Screening crystals that contain zinc by band gap

We have 9 crystals that contain zinc and want one whose band gap is 1.408 eV, give or take 0.200 eV. We calculate the band gap for one candidate after another with PBEsol in Quantum ESPRESSO. The table below collects the mean nearest-neighbour distance of each candidate, as earlier calculations give it.

```
candidate    structure  mean nearest-neighbour distance (Å)
HgZnTe2           R-3m                                2.872
Mg2Zn5O7           R3m                                1.970
Ta2ZnO6           C2/m                                1.878
MgZn8CdSe10         Pm                                2.449
MgZn3O4           Cmmm                                2.118
CsKZnS2O6          R3m                                1.856
VZn2Al          P4/mmm                                2.655
KZnSb           P4/nmm                                2.983
MgZnSiS4          Imma                                2.338
```

Here the mean nearest-neighbour distance helps us. For crystals that contain zinc, earlier results show that a larger mean nearest-neighbour distance mostly means a smaller band gap, so we pick candidates accordingly.

We try VZn2Al first and find 0.000 eV. The result is below the target, so we go for a smaller mean nearest-neighbour distance. With MgZn3O4, at 2.118 Å, we get 1.324 eV. Here we find it: this is the crystal we are after.